Among 11 crystals of space group R3m, which one reaches a mean nearest-neighbour distance of 2.33 Å within 0.04 Å? LAK calculations in VASP test one candidate at a time.

Known values of the mean atomic mass for all candidates:

```
candidate    mean atomic mass (u)
AlInCdO4                     45.5
Mg2AsCl                      39.7
ZnCdTe2                     108.2
NaSiNO                       20.3
In4As3P                      89.4
ZrHfCN                       73.9
NaGeNO                       31.4
NaCNO                        16.3
GaIn6As7                     91.6
Al3Ga2As2P3                  46.3
ScAlN2                       25.0
```

Earlier results for crystals of space group R3m show that those with a higher mean atomic mass mostly have a larger mean nearest-neighbour distance. This guides the choice among the candidates.

Starting with In4As3P, the result is 2.65 Å.

The value is too high. With a lower mean atomic mass of 73.9 u, ZrHfCN is next and gives 2.31 Å.

Its result meets the target of 2.33 Å within the tolerance, and the search among the crystals ends.